This section describes a search among 11 crystals of space group I-4m2 for an effective hole mass of 0.183 mₑ, within a tolerance of 0.020 mₑ. Each candidate was calculated in turn with GLLB-SC as implemented in GPAW. We did not relax the structures again. They had already been relaxed with PBE.

For each candidate, the minimum direct gap is already known from earlier calculations, as listed below.

```json
[
  {"candidate": "AlIn2P3", "minimum direct gap (eV)": 2.21},
  {"candidate": "AlIn2As3", "minimum direct gap (eV)": 0.66},
  {"candidate": "AlIn2N3", "minimum direct gap (eV)": 1.20},
  {"candidate": "Si2Ge3Sn", "minimum direct gap (eV)": 0.46},
  {"candidate": "Si2Ge", "minimum direct gap (eV)": 1.04},
  {"candidate": "Sc2GeS4", "minimum direct gap (eV)": 1.68},
  {"candidate": "MgZn2SeS2", "minimum direct gap (eV)": 3.37},
  {"candidate": "Li2TiPbO4", "minimum direct gap (eV)": 2.49},
  {"candidate": "ZnCd2Se3", "minimum direct gap (eV)": 1.42},
  {"candidate": "Zn3Te2S", "minimum direct gap (eV)": 1.76},
  {"candidate": "Ti3Pt3SiGe2", "minimum direct gap (eV)": 1.62}
]
```

Among crystals of space group I-4m2, a larger minimum direct gap mostly goes with a larger effective hole mass, according to earlier results. This guides which candidate to try next. A first calculation for ZnCd2Se3 gives 0.236 mₑ. Too high a value calls for a smaller minimum direct gap. The next candidate is AlIn2N3, at 1.20 eV, and it gives 0.241 mₑ. For AlIn2N3, the value moved away from the target instead of toward it. Clearly the minimum direct gap is not the only factor, but the search goes on. Since the result is too high, we moved to a smaller minimum direct gap and calculated Si2Ge (1.04 eV), obtaining 0.187 mₑ. This crystal therefore meets the requirement, and no further candidates need to be calculated.